### Which of the crystals that contain scandium has the required formation energy

Which of 9 crystals that contain scandium has a formation energy of -1.2884 eV/atom, within 0.0200 eV/atom? We calculated the formation energy for one candidate at a time with r2SCAN+rVV10 in VASP.

The table gives the volume per atom of each candidate, taken from earlier calculations.

| candidate | structure | volume per atom (Å³) |
|---|---|---|
| Sc2Ge2Se5 | P-3m1 | 23.439 |
| ScAuTe2 | P-3m1 | 25.641 |
| ScB2N3 | Cmcm | 9.187 |
| Sc2Ge2Te5 | P-3m1 | 28.597 |
| ScGeBi3Se7 | P3m1 | 26.933 |
| ScGe2SbSe5 | P3m1 | 23.942 |
| Sc2Ge2O5 | P-3m1 | 12.855 |
| ScGeSbTe4 | Cm | 30.786 |
| Sc2Ge2S5 | P-3m1 | 20.681 |

The choice is guided by earlier results for crystals that contain scandium: in these, a larger volume per atom usually comes with a higher formation energy. The search starts with Sc2Ge2Se5, giving -1.1182 eV/atom. That is too high, so next is a crystal with a smaller volume per atom: Sc2Ge2O5, at 12.855 Å³. It gives -2.3119 eV/atom. The last two results, taken on a straight line, point to a volume per atom near 21.930 Å³. Next is Sc2Ge2S5, closest at 20.681 Å³. It gives -1.3000 eV/atom. This meets the target of -1.2884 eV/atom, so it is the crystal in question.